I want the strain along [010] under uniaxial stress at which the uniaxial stress of HfTi2MoC4 (C2/m) reaches -12.298 GPa, within 1.000 GPa. I calculate it with LDA in SIESTA. Runs are possible at -2.4, -1.2, +1.2 and +2.4 % only.

At +1.2 % the result is 5.788 GPa. The value so far is too high. Since more stretching needs more tensile stress, I moved to -2.4 %, which gave -12.228 GPa. That meets the target of -12.298 GPa, and I end the search.